Which of the crystals of two elements has the wanted bulk modulus?

The goal here is to find, among 9 crystals of two elements, a crystal with a bulk modulus of 32 GPa, within 7 GPa. Each candidate is calculated separately with PBEsol in VASP.

We start from the mean nearest-neighbour distance of each candidate, which earlier calculations have already provided:

| candidate | structure | mean nearest-neighbour distance (Å) |
|---|---|---|
| TiIr7 | Fm-3m | 2.710 |
| Al3S4 | Fd-3m | 2.330 |
| Mg2Cu | antifluorite | 2.692 |
| EuSe | rock salt | 2.981 |
| SrZn5 | P6/mmm | 2.701 |
| TaP | rock salt | 2.508 |
| Ca3Li | Cu3Au type | 3.710 |
| CaMg2 | P6_3/mmc | 3.225 |
| TiAs | NiAs type | 2.578 |

In earlier results for crystals of two elements, the mean nearest-neighbour distance and the bulk modulus mostly move in opposite directions, so a larger mean nearest-neighbour distance points to a lower bulk modulus. This guides the choice.

1. A first calculation for EuSe gives 52 GPa.
2. The value lies above the target. We therefore choose a crystal with a larger mean nearest-neighbour distance, namely CaMg2 (3.225 Å), which gives 32 GPa.

The search ends here, as this crystal matches what we were looking for.